### Crystals that contain lead: finding a crystal by its elastic constant C11

We have 11 crystals that contain lead. We want one whose elastic constant C11 is 36 GPa, give or take 9 GPa. Candidates are calculated one by one with PBE in SIESTA. Below is the formation energy for each candidate. These values come from earlier calculations.

| candidate | structure | formation energy (eV/atom) |
|---|---|---|
| Sr2ZrPbO6 | Fm-3m | -2.5666 |
| Li6ScPb | R-3m | -0.0295 |
| SrTi2PbO6 | Fm-3m | -2.8413 |
| ZnPbTeSe | P3m1 | -0.3536 |
| SnPbBi2O6 | R-3 | -1.2241 |
| LiPb | CsCl type | -0.2794 |
| SrPbO2 | P4/mmm | -2.0017 |
| SiPb3 | P6_3mc | 0.4037 |
| PbS | rock salt | -0.6407 |
| Ba2ZrPbO6 | Fm-3m | -2.6438 |
| CuPbO2 | P4/mmm | -0.7501 |

Earlier results for crystals that contain lead show a pattern. Those with a higher formation energy mostly have a lower elastic constant C11. This guides our choice.

SnPbBi2O6 comes first. Its elastic constant C11 is 131 GPa. A higher formation energy should bring the value down. So we try Li6ScPb, at -0.0295 eV/atom. The result is 50 GPa. The last two results, joined by a straight line, point to a formation energy of roughly 0.1770 eV/atom. Next: SiPb3 (0.4037 eV/atom), result 41 GPa. That is the crystal we wanted. It took three runs.